Screening films with (11-20) faces for a target surface energy

The question is which of 12 films with (11-20) faces has a surface energy of 2.84 J/m², within 0.08 J/m². I calculate the surface energy for one candidate at a time with PBEsol in VASP 6.6.1.

Before starting, I collect the known mean nearest-neighbour distance of each candidate from earlier calculations in a table.

```
candidate          crystal structure    film  mean nearest-neighbour distance (Å)
CoAgO2(11-20)                   R-3m   7.1 Å                               1.9051
CrB2(11-20)                   P6/mmm   7.4 Å                               1.8651
AlCuAg2(11-20)                  P3m1   5.7 Å                               2.5172
CaLi4MgSi2(11-20)                R3m   6.7 Å                               2.6201
NbSiC2(11-20)                 P6_3mc   6.4 Å                               1.8776
CdHg2Se3(11-20)                 P3m1   6.5 Å                               2.6025
NaSbTeSe(11-20)                  R3m  10.6 Å                               2.7991
KScO2(11-20)                    R-3m   6.4 Å                               2.1732
W2MoN3(11-20)                  P-6m2   7.1 Å                               2.1007
AlGa3AsP3(11-20)                 R3m   3.9 Å                               2.3048
Cs2O(11-20)                     R-3m  14.4 Å                               2.7055
Al4GaP5(11-20)                   R3m   5.8 Å                               2.3401
```

For films with (11-20) faces, earlier results show the mean nearest-neighbour distance and the surface energy mostly moving in opposite directions: a larger mean nearest-neighbour distance, a lower surface energy. I choose the candidates with this in mind. My first calculation is for W2MoN3(11-20). It gives 2.20 J/m². Since the result falls short of the target, I choose CrB2(11-20), with a smaller mean nearest-neighbour distance of 1.8651 Å. It yields 2.82 J/m². That matches the target of 2.84 J/m² within the tolerance, and I stop after two runs.